Task: find the strain along [110] under uniaxial stress at which the transverse strain of AlNi (CsCl type) reaches -0.261 %, within 0.060 %. Calculations with PET-MAD-S 1.6 in UPET 0.3.1 answer this. The available settings are limited to -2, -1, +1 and +2 %. No other values can be run.

A first calculation at +2 % yields -0.536 %. The current value is too low, and a crystal that is stretched in one direction usually shrinks across it. The search therefore moves to +1 %. The result there is -0.281 %. With this result inside the tolerance, the search ends. It took two runs.